### Going through crystals that contain tantalum to match a band gap

Which of 10 crystals that contain tantalum has a band gap of 3.32 eV, within 0.10 eV? To find out, we run TPSS calculations in VASP, one candidate per run. Before any of these calculations, the crystal structures had been relaxed with PBEsol, which is another method.

What we have to start with is the mean atomic mass of each one:

```
candidate,mean atomic mass (u)
Li2TaSbO6 (R3),41
CsLiTa2O6 (P4/mmm),60
TiTaNbN3 (Pmm2),61
LaTaSn2O6 (C2/m),65
Ta2Nb2C3N (P3m1),75
Ta3Nb3Pb2 (Pmm2),154
TaNbV2O10 (P1),38
TaBi2SbO10 (P4mm),63
TiTa2N3 (P-6),75
TaNbAl2O8 (P2),38
```

Going by earlier results for crystals that contain tantalum, those whose mean atomic mass is higher mostly have a band gap that is smaller. That steers the next pick.

1. First up is Ta3Nb3Pb2, at 0.00 eV.
2. This undershoots. The search turns to TiTa2N3, whose mean atomic mass is lower at 75 u. The result is 0.00 eV.
3. Below the target. Next is TaNbAl2O8, whose mean atomic mass is lower at 38 u, giving 3.40 eV.

Here we have it: this crystal is the one we wanted.